We search 12 crystals that contain magnesium for an isotopically pure lattice thermal conductivity at 300 K of 17.7 W/(m K), with a tolerance of 0.6 W/(m K). Candidates are calculated one by one using PET-OMat-S in UPET.

For each candidate the transverse speed of sound is already known from previous calculations, as shown below.

```json
[
  {"candidate": "NaMgAs", "structure": "P4/nmm", "transverse speed of sound (km/s)": 2.58},
  {"candidate": "Mg3Sb2", "structure": "P-3m1", "transverse speed of sound (km/s)": 1.91},
  {"candidate": "MgHg2S3", "structure": "Imm2", "transverse speed of sound (km/s)": 1.76},
  {"candidate": "MgGeN2", "structure": "R-3m", "transverse speed of sound (km/s)": 5.12},
  {"candidate": "MgCdSeS", "structure": "P3m1", "transverse speed of sound (km/s)": 2.07},
  {"candidate": "MgCd2Te3", "structure": "I-4m2", "transverse speed of sound (km/s)": 1.60},
  {"candidate": "MgTiO3", "structure": "R3c", "transverse speed of sound (km/s)": 4.43},
  {"candidate": "SrMg2Bi2", "structure": "P-3m1", "transverse speed of sound (km/s)": 1.90},
  {"candidate": "MgHgS2", "structure": "I-42d", "transverse speed of sound (km/s)": 1.93},
  {"candidate": "Mg2ZnCdO4", "structure": "P3m1", "transverse speed of sound (km/s)": 2.91},
  {"candidate": "SrMg2AsP", "structure": "P3m1", "transverse speed of sound (km/s)": 3.36},
  {"candidate": "MgSnN2", "structure": "R-3m", "transverse speed of sound (km/s)": 4.21}
]
```

Earlier results for crystals that contain magnesium show that those with a higher transverse speed of sound mostly have a higher isotopically pure lattice thermal conductivity at 300 K. This guides the choice of the next candidate.

The first candidate is NaMgAs. Its isotopically pure lattice thermal conductivity at 300 K comes out as 1.9 W/(m K). The value is too low. MgGeN2, with a higher transverse speed of sound of 5.12 km/s, comes next and gives 17.3 W/(m K). With this result the target of 17.7 W/(m K) is met, and the search among the crystals is complete.